Using PBEsol in the unnamed plane-wave code, we calculate the density of Zn2GaCuTe4 (I-42m) at several settings of the biaxial strain in the (100) plane, looking for the one that gives 5.81 g/cm³ within 0.01 g/cm³. Runs are available at -1.6, -0.8, 0, +0.8 and +1.6 % and at no other settings.

Starting at 0 %, the calculation returns 5.89 g/cm³. The value so far is too high. We know that stretching a crystal usually lowers its density, so the next setting to try is +1.6 %. It gives 5.81 g/cm³. This is within the tolerance of the target, so the search ends here after two runs.